## Locating a specified mean nearest-neighbour distance among crystals that contain zirconium

Objective: identify which of 15 crystals that contain zirconium has a mean nearest-neighbour distance of 2.13 Å, within 0.03 Å. The mean nearest-neighbour distance is calculated with PBEsol in CP2K, one candidate at a time. Known mean atomic mass for all candidates:

```
candidate,structure,mean atomic mass (u)
KLaZr2O6,P4/mmm,45.6
Zr10Al7,P-31m,64.8
Sr2ZrTiO6,Fm-3m,41.0
Zr2Cu3Ag,P3m1,80.2
Ca2ZrHfTe6,P2_1/c,111.5
ZrHfTi2O8,Imm2,41.1
ZrO2,P4_2/nmc,41.1
ZrNb2Pb3O9,Cm,69.5
ZrHf2CN,R3m,94.8
ZrTiW2Si4,Pmm2,77.4
ZrHfPb2O6,I4/m,78.0
Zr3Ru2WSi3,Amm2,82.7
ZrHf2GeO8,I-42m,54.1
ZrC,zinc blende,51.6
ScZrNi4Si4,Cmmm,48.3
```

Earlier results for crystals that contain zirconium show that a higher mean atomic mass mostly goes with a larger mean nearest-neighbour distance. This guides the choice among crystals that contain zirconium.

1. Candidate 1: Zr2Cu3Ag. Result: 2.69 Å.
2. The result is above the target, so the next candidate has a lower mean atomic mass: Sr2ZrTiO6, at 41.0 u. It gives 2.14 Å.

This crystal satisfies the requirement, so no further candidates are checked. Total: two runs.